Goal: find, among 9 crystals of space group P4/nmm, a crystal whose effective electron mass is 0.51 mₑ give or take 0.01 mₑ. Method: LDA, code: FLEUR MaX-R8.1, one crystal per run. The atomic positions and cell shapes used here were obtained earlier with PBEsol.

Before starting, it helps to have the band gap of each candidate at hand. These values come from earlier calculations:

| candidate | band gap (eV) |
|---|---|
| NaMgAs | 0.9 |
| BaIF | 3.7 |
| NaLaSO | 3.1 |
| BaCdAsF | 0.8 |
| KLiTe | 2.3 |
| CaZnAsF | 1.0 |
| SrClF | 5.6 |
| BaBrF | 4.6 |
| ZnPbO2 | 0.3 |

A useful guide for crystals of space group P4/nmm: in earlier results, a larger band gap mostly came with a larger effective electron mass. We choose candidates with this in mind. Our first calculation is for CaZnAsF: 0.23 mₑ. Since we fell short, we look for a larger band gap. BaIF, at 3.7 eV, gives 0.47 mₑ. Fitting a straight line to the last two results gives an estimated band gap of 4.2 eV. BaBrF, at 4.6 eV, is the best match left. It yields 0.51 mₑ. That is within the tolerance, so this is the crystal we were looking for.